Searching sheets that contain zirconium for a target ionisation energy

Which of 12 sheets that contain zirconium reaches an ionisation energy of 6.540 eV, to within 0.060 eV? Candidates are calculated in turn with PBE+D3(BJ) in VASP.

For each candidate, the band gap is known from earlier calculations and appears in the following table.

```json
[
  {"candidate": "ZrHf2S6", "form": "4 layers", "band gap (eV)": 1.00},
  {"candidate": "ZrV2H2O6", "form": "2 layers", "band gap (eV)": 2.66},
  {"candidate": "ZrHf3N4Cl4", "form": "single layer", "band gap (eV)": 2.24},
  {"candidate": "Zr2Hf2Se3S5", "form": "single layer", "band gap (eV)": 0.62},
  {"candidate": "ZrSnN2Cl2", "form": "2 layers", "band gap (eV)": 1.35},
  {"candidate": "ZrHfSeS3", "form": "single layer", "band gap (eV)": 0.81},
  {"candidate": "Zr2HfS6", "form": "single layer", "band gap (eV)": 1.11},
  {"candidate": "ZrHfSe3S", "form": "single layer", "band gap (eV)": 0.52},
  {"candidate": "ZrPtSn2Se8", "form": "single layer", "band gap (eV)": 0.28},
  {"candidate": "ZrSn3Se8", "form": "single layer", "band gap (eV)": 0.23},
  {"candidate": "ZrHf3Se8", "form": "single layer", "band gap (eV)": 0.44},
  {"candidate": "Zr2TiSe3S3", "form": "2 layers", "band gap (eV)": 0.16}
]
```

Among sheets that contain zirconium, a larger band gap mostly goes with a higher ionisation energy, according to earlier results. The search uses this trend to pick the next candidate.

The search opens with Zr2Hf2Se3S5, at 5.854 eV. Since the result falls short of the target, the next choice is ZrSnN2Cl2, whose band gap of 1.35 eV is larger. It yields 7.030 eV. The last two results, taken along a straight line, suggest a band gap of roughly 1.05 eV. Among the candidates left, ZrHf2S6 with 1.00 eV is the closest match and gives 6.305 eV. A linear estimate from the last two results places the target near a band gap of 1.11 eV. The closest remaining candidate is Zr2HfS6 (1.11 eV), which yields 6.366 eV. At this point the search is closed without a result. Its guiding rule and the values obtained so far require band gap between 1.11 eV and 1.35 eV. The untried candidates all lie outside this window. The nearest computed value was Zr2HfS6's, at 6.366 eV.